Finding the share of Se replaced by S that gives AlAgSe2 (I-42d) its desired formation energy

Calculations with MACE-MPA-0, performed in MACE, are used to locate the share of Se replaced by S at which AlAgSe2 (I-42d) has a formation energy of −0.63 eV/atom, within 0.01 eV/atom. Within this study, a crystal can be computed at 0, 25, 50, 75 and 100 % only.

A first calculation at 50 % yields −0.69 eV/atom.
This is too low, and a single run does not show which way to go, so a second run is made at 25 %. It gives −0.66 eV/atom.
The step helped but fell short, so the setting is pushed on to 0 %, giving −0.63 eV/atom.
This meets the target within the tolerance, and three runs were needed in all.